Selecting crystals that contain copper by their density

We sought the crystal among 12 crystals that contain copper whose density is 9.234 g/cm³, within 0.200 g/cm³. The density was calculated for one candidate at a time with vdW-DF3-opt1 in Quantum ESPRESSO. The mean atomic mass of each candidate is already known and is listed below.

| candidate | structure | mean atomic mass (u) |
|---|---|---|
| GaCu7 | Fm-3m | 64.32 |
| Cu8Se3O | F-43m | 63.44 |
| Cu2ZnSnSe4 | I-4 | 78.38 |
| InCd2CuS4 | I-42m | 66.43 |
| Cu2AgPSe4 | I-42m | 72.73 |
| Al7Cu | Fm-3m | 31.55 |
| Cu7Si | Fm-3m | 59.11 |
| CuPd2Sn | P4/mmm | 98.77 |
| ZrCuGe2 | P4/nmm | 75.01 |
| Cu3SbS4 | I-42m | 55.08 |
| Cu2ZnSnS4 | I-4 | 54.93 |
| Cu4SeO | P-43m | 58.19 |

For crystals that contain copper, earlier results indicate that the density is mostly higher where the mean atomic mass is higher. The choice of candidates follows this trend.

We started with Cu7Si, which gave 8.579 g/cm³.

With the result below the target, we turned to GaCu7, whose mean atomic mass of 64.32 u is higher. It yielded 9.145 g/cm³.

It is therefore the crystal that was looked for. The search required two runs.